A crystal with a target substitution energy among mercury-doped crystals

Here the goal is a substitution energy of 4.63 eV, to within 0.20 eV, among 11 mercury-doped crystals. I did the calculations one by one with SevenNet-l3i5 in SevenNet.

Earlier calculations give the distance to the site's neighbours of each candidate, listed in the table below.

\begin{tabular}{lrrr}
\hline
candidate & crystal structure & defect & mean distance to neighbours (Å) \\
\hline
ScAlInN3 & P3m1 & Hg-doped, cell of 36 atoms & 2.25 \\
NaTeHO4 & P2\_1/c & Hg-doped, cell of 28 atoms & 2.46 \\
MnCo2Si & Heusler & Hg-doped, cell of 32 atoms & 2.60 \\
Y2Sc2InN5 & R3m & Hg-doped, cell of 40 atoms & 2.44 \\
AlGaInP3 & P3m1 & Hg-doped, cell of 24 atoms & 2.55 \\
Zn2GaCuSe4 & I-42m & Hg-doped, cell of 32 atoms & 2.68 \\
AlGaCl6 & – & Hg-doped, sheet, cell of 32 atoms & 2.66 \\
Al2InN3 & P3m1 & Hg-doped, cell of 36 atoms & 2.27 \\
Ta2AgSb3 & P-4m2 & Hg-doped, cell of 24 atoms & 2.89 \\
Al2Ga2AsN3 & P3m1 & Hg-doped, cell of 32 atoms & 2.24 \\
MgSnP2S6 & – & Hg-doped, sheet, cell of 30 atoms & 2.53 \\
\hline
\end{tabular}

I chose the next candidate using a trend from earlier results: for mercury-doped crystals, a larger distance to the site's neighbours mostly means a lower substitution energy.

1. I began with Hg-doped Y2Sc2InN5. Its substitution energy comes out at 2.42 eV.
2. To bring the value up, Hg-doped Al2Ga2AsN3 is chosen for its smaller distance to the site's neighbours (2.24 Å). Result: 4.54 eV.

This crystal is the one I was searching for.